Tuning the shear modulus of CdTe (zinc blende) by share of Cd replaced by Zn

For CdTe (zinc blende) we search for the share of Cd replaced by Zn that gives a shear modulus of 21.67 GPa within 0.50 GPa. Each run is a PET-OMAD-S calculation in UPET 0.3.1. Calculations can be done at 0, 25, 50, 75 and 100 %, and at no other setting.

The first run, at 50 %, gives 18.10 GPa.

Too low, but one point says nothing about the direction. A second run at 25 % gives 16.08 GPa.

A straight line through the last two runs reaches the target at about 94 %. The nearest setting we can use is 100 %, and it gives 23.59 GPa.

The linear estimate from the two latest results is about 81 %. At 75 %, the nearest available setting, the result is 21.72 GPa.

The result lies within the tolerance, and we stop the search at this point.